We looked for an effective electron mass of 1.26 mₑ, within 0.02 mₑ, among 8 crystals that contain arsenic. One candidate at a time was calculated with r2SCAN in VASP.

The band gap of each candidate is known from earlier calculations and is listed below.

```
candidate,band gap (eV)
In3As2P (I-4m2),0.371
AlGaIn8As10 (Cm),0.314
NaAsNCl (R3m),1.345
Al2In6Sb2As5P (Imm2),0.329
Al8In2Sb4AsP5 (Cm),0.787
K4HgAs2 (R-3m),1.078
B3AsO6 (C2),5.138
Mg4As2Se (P-6m2),1.078
```

The search is guided by a trend seen in earlier results for crystals that contain arsenic. In these, a larger band gap is mostly accompanied by a larger effective electron mass. Mg4As2Se was calculated first and gave an effective electron mass of 0.16 mₑ. Since the value was below the target, we chose a crystal with a larger band gap. The choice was B3AsO6, at 5.138 eV, which gave 1.25 mₑ. It is therefore the crystal that was looked for. The search required two runs.